Which of 8 films that contain phosphorus has an electron affinity of 4.816 eV, to within 0.040 eV? To answer this, candidates are calculated one after another with PBEsol in VASP.

The band gap of each candidate is known from earlier calculations and is listed below.

```
candidate            crystal structure                    film  band gap (eV)
Al2Ga4SbAsP4(11-20)                  –  8 Å, As at the surface            0.9
Al2In3P5(11-20)                    R3m                   6.1 Å            0.5
Ga2In2BiP3(010)                     Cm                  10.2 Å            0.6
In2PN(110)                      Pmc2_1                  16.6 Å            0.4
Ga3AsPN(010)                        Cm                   7.3 Å            1.5
AlIn4AsP4(11-20)                   R3m                   6.2 Å            0.5
In5As4P(100)                     I-4m2                   8.6 Å            0.9
Al3Ga2As2P3(010)                    Cm                   3.9 Å            1.9
```

Earlier results for films that contain phosphorus show that those with a larger band gap mostly have a smaller electron affinity. This guides the choice of candidates.

Starting with Ga2In2BiP3(010), one obtains an electron affinity of 4.066 eV. This is too low, so a crystal with a smaller band gap is taken next. The choice is In2PN(110), with a band gap of 0.4 eV, and it gives 4.820 eV. It is thus the crystal that was sought, and the search ends here.